At which pressure does LiGeBO4 (I-4) have a lattice parameter c of 6.824 Å, within 0.006 Å? To be answered by PET-OMAD-S calculations in UPET 0.3.1. Runs are available only at 0, 1.5, 3 and 6 GPa.

At 0 GPa: 6.881 Å. Value so far is too high. Since pressure usually shortens the lattice parameters, the next setting is 3 GPa, which gives 6.813 Å.

Bracketed by 0 GPa and 3 GPa. Run at 1.5 GPa, in between: 6.845 Å. Result: no setting qualifies. Closest is 3 GPa with 6.813 Å. The target of 6.824 Å lies between the values for 1.5 GPa and 3 GPa, two neighbouring settings, and interpolating linearly between them places it at about 2.5 GPa.